Ba2TaSbO6 (Fm-3m): determination of the pressure required for a specified lattice parameter a

We require the pressure that brings the lattice parameter a of Ba2TaSbO6 (Fm-3m) to 8.371 Å (tolerance 0.008 Å). Runs were made with VASP at the LDA level. Calculations can only be run at the following settings: 0, 2.5, 5 and 10 GPa.

The initial run was made at 0 GPa and gave 8.416 Å. The result stands too high, and pressure usually shortens the lattice parameters. On that basis 2.5 GPa is chosen next and gives 8.372 Å. The result is within tolerance of the target of 8.371 Å, and the search closes here.